# Strain normal to the plane of W3MoSe4S4 (Pmm2) as a function of biaxial strain in the (010) plane

I wanted to know at which biaxial strain in the (010) plane the strain normal to the plane of W3MoSe4S4 (Pmm2) reaches 0.8 %, within 0.1 %. I answered this with calculations using PBE+D3(BJ) in VASP. Only the settings -2, -1, +1 and +2 % are open to calculation here.

The first run, at +2 %, gives -0.7 %. The current value is too low. From physics, a crystal that is stretched in a plane usually gets thinner across it. The next setting is therefore -1 %, and there the value is 0.4 %. A straight line through the two latest runs points to about -2.1 %. The nearest available setting is -2 %, where I obtained 0.7 %. The result meets the target of 0.8 % within the tolerance, so the search ends after three runs.